At which biaxial strain in the (0001) plane does the in-plane stress of MnCdO2 (R-3m) reach -4.91 GPa, within 0.50 GPa? To answer this, calculations with PBE in GPAW 26.7.0 are run at several settings. Runs can be made at -2.4, -1.2, +1.2 and +2.4 %, but not at values in between or beyond these.

A first calculation at +1.2 % returns 2.40 GPa. The result up to this point is too high. It is known that more stretching needs more tensile stress, so the setting has to be shifted accordingly, and with -1.2 % the calculation gives -2.54 GPa.

A linear estimate from the last two runs places the target at roughly -2.4 %, so the next run is at the nearest available setting, -2.4 %. It gives -5.17 GPa. That is within the tolerance around the target of -4.91 GPa, which brings the search to an end.